This search looks for the share of Pd replaced by Au at which the transverse speed of sound of Pd (fcc) hits 1.90 km/s to within 0.05 km/s, using PBEsol as implemented in Quantum ESPRESSO. Runs are possible only at 0, 50, 75 and 100 %.

Starting point: 0 %, which gives 2.07 km/s. With the first run at an end of the range and its value too high, there is just one side left to search. Next in line is 50 %, giving 1.80 km/s. We stop here with no setting that works. The results for 0 % and 50 % lie on either side of 1.90 km/s, and these two settings are next to each other, so there is nothing in between to try. Neither is within the tolerance. The closest is 50 %, giving 1.80 km/s, and a straight line between the two results crosses the target at about 31 %.